Searching among crystals of space group P3m1 that contain phosphorus for a wanted volume per atom

Among 9 crystals of space group P3m1 that contain phosphorus, I searched for the one whose volume per atom is 22.2 Å³, with a tolerance of 0.4 Å³. I calculated the volume per atom for each candidate in turn using r2SCAN in the unnamed plane-wave code. The table below lists the mean atomic mass of each candidate, which was already known.

| candidate | mean atomic mass (u) |
|---|---|
| In4AsP3 | 78.39 |
| MgGePN | 35.48 |
| Ga3Sb2P | 80.61 |
| In3Sb2P | 103.16 |
| Ga2In4As3P3 | 76.37 |
| Ga2InBP4 | 48.62 |
| Al3Sb2P | 59.24 |
| B3Sb2P | 51.15 |
| Al2InP3 | 43.62 |

For crystals of space group P3m1 that contain phosphorus, earlier results suggest that the volume per atom is mostly larger when the mean atomic mass is higher. I used this rule to pick candidates.

1. The first candidate I calculated was Ga3Sb2P, and its volume per atom came out as 25.9 Å³.
2. Since the result was above the target, I moved to a lower mean atomic mass and tried Al3Sb2P (59.24 u), which gave 26.3 Å³.
3. The result for Al3Sb2P moved away from the target, against the rule of thumb, so the mean atomic mass is clearly not all that matters. I continued the search anyway. Because the result was too high, I looked for a lower mean atomic mass and chose Al2InP3 at 43.62 u. I got 22.2 Å³.

That meets the target of 22.2 Å³ within the tolerance, so this is the crystal I wanted, found after three runs.